Among 10 crystals of space group R3m, a crystal is sought whose density is 4.476 g/cm³, to within 0.100 g/cm³. For this purpose the density is calculated candidate by candidate with r2SCAN+rVV10 using VASP.

The table below lists the known mean atomic mass of each candidate.

<table>
<tr><th>candidate</th><th>mean atomic mass (u)</th></tr>
<tr><td>BiSbTe3</td><td>142.71</td></tr>
<tr><td>GaInTe2</td><td>109.94</td></tr>
<tr><td>PdPtSe2</td><td>114.86</td></tr>
<tr><td>In2CS</td><td>68.43</td></tr>
<tr><td>Al3In2As4N</td><td>62.43</td></tr>
<tr><td>MgTe</td><td>75.95</td></tr>
<tr><td>GaAlAs2</td><td>61.64</td></tr>
<tr><td>ScGe3BiTe6</td><td>112.49</td></tr>
<tr><td>ScAsTe2Se</td><td>90.81</td></tr>
<tr><td>ScBN2</td><td>20.95</td></tr>
</table>

In earlier results for crystals of space group R3m, the density mostly rises with the mean atomic mass, a higher mean atomic mass going with a higher density. This trend guides the selection.

The calculation is first performed for ScAsTe2Se, yielding a density of 5.681 g/cm³. To lower the result, a crystal with a lower mean atomic mass is required, and In2CS, with 68.43 u, is selected. It gives 5.480 g/cm³. This result is too high, so a crystal with a lower mean atomic mass is taken next: GaAlAs2, with a mean atomic mass of 61.64 u. It gives 4.517 g/cm³. Since this value lies within the tolerance, the crystal is identified as the one that was sought, three runs having been made in all.